At which biaxial strain in the (0001) plane does the minimum direct gap of GaBP2 (P3m1) reach 0.79 eV within 0.01 eV? Determined by calculations with PW91 in GPAW. The available settings are limited to -1, 0, +1 and +2 %.

At 0 %: 0.88 eV. The result is too high, but a single run does not give the direction. At -1 %: 0.97 eV. A straight line through the last two runs reaches the target at about +1.0 %. The nearest available setting, +1 %, gives 0.79 eV. That matches 0.79 eV within tolerance, and the search stops here, after three runs.

All runs, in the order made:

```
strain (%),minimum direct gap (eV)
0,0.88
-1,0.97
1,0.79
```